Search for the pressure that gives NaLiB2O4 (I-4) a target mean nearest-neighbour distance

At which pressure does NaLiB2O4 (I-4) have a mean nearest-neighbour distance of 1.6402 Å? A deviation of up to 0.0008 Å is accepted. The search uses PBE calculations run in VASP 6.6.1. Calculations can be performed at 0, 1.5, 3, 4.5 and 6 GPa and at no other setting.

At 0 GPa, the first run gives 1.6563 Å. The current value is too high. It is known that pressure usually brings the atoms closer together. The next setting is chosen on that basis. The run uses 3 GPa. It gives 1.6477 Å. A linear estimate from the last two runs gives about 5.6 GPa. The closest setting available is 6 GPa. The run there gives 1.6398 Å. This matches the target of 1.6402 Å closely enough. The search ends.